We seek the pressure at which Ni3Sn4 (C2/m) has a minimum optical phonon frequency of 102.27 cm⁻¹, to within 0.80 cm⁻¹, and we use PET-OMat-S in UPET 0.3.1 to find it. We can run the calculation only at 0, 5, 10, 15 and 20 GPa.

A first calculation at 0 GPa returns 92.67 cm⁻¹. An extreme setting starts the search, and its result falls short of the target. This leaves candidates on one side only. Among them, 10 GPa comes next and gives 101.92 cm⁻¹. The value falls within the tolerance, which concludes the search.